What we want is the pressure at which TaNb3As2N2 (Cm) has a mean nearest-neighbour distance of 2.3395 Å, give or take 0.0008 Å. To find it, we run r2SCAN calculations in VASP. The runs available to us cover 0, 1.5, 3 and 4.5 GPa, and nothing in between.

Our first run is at 0 GPa, and it returns 2.3455 Å. So far the result is too high. We know that pressure usually brings the atoms closer together. That points us to 1.5 GPa, which comes out at 2.3414 Å. Right direction, but not far enough yet. Next is 3 GPa, further along, with 2.3374 Å. No available setting works. The target of 2.3395 Å lies between the results for 1.5 GPa and 3 GPa, two neighbouring settings, yet both miss the tolerance. Of the two, 1.5 GPa is closest with 2.3414 Å. Drawing a line between them, we would hit the target near 2.2 GPa.